## Which of the crystals of space group I4/mcm that contain tin has the wanted volume per atom

Which of 12 crystals of space group I4/mcm that contain tin has a volume per atom of 20.84 Å³, within 0.20 Å³? The volume per atom is calculated with PBE in VASP, one candidate at a time. The mean atomic mass of every candidate is already known and is listed below.

| candidate | mean atomic mass (u) |
|---|---|
| ZnNiSn4 | 99.8 |
| FeSn2 | 97.8 |
| MgRuSn4 | 100.0 |
| LiFeSn4 | 89.6 |
| CoSn2 | 98.8 |
| BaFe9Sn4 | 79.6 |
| NdFeSn4 | 112.5 |
| SrNi4Sn2 | 80.0 |
| NdNi4Sn2 | 88.1 |
| BaFe4Cu5Sn4 | 82.4 |
| Ti4CoSn2 | 69.7 |
| MnSn2 | 97.5 |

In crystals of space group I4/mcm that contain tin, as earlier results show, the volume per atom is mostly larger where the mean atomic mass is higher. This points to which candidate to take.

We begin with NdNi4Sn2. Its volume per atom comes out as 16.77 Å³. The value falls short of the target, which points to a crystal with a higher mean atomic mass. NdFeSn4 has 112.5 u, and its calculation gives 24.94 Å³. A linear estimate based on the last two results points to a mean atomic mass of about 100.3 u. We take MgRuSn4, whose mean atomic mass of 100.0 u is closest among those left, and get 22.25 Å³. From a straight line through the two latest results, we expect the target near a mean atomic mass of 93.4 u. The nearest remaining candidate is LiFeSn4, with 89.6 u, which gives 20.80 Å³. This crystal meets the target of 20.84 Å³ within the tolerance, so it is the one we wanted.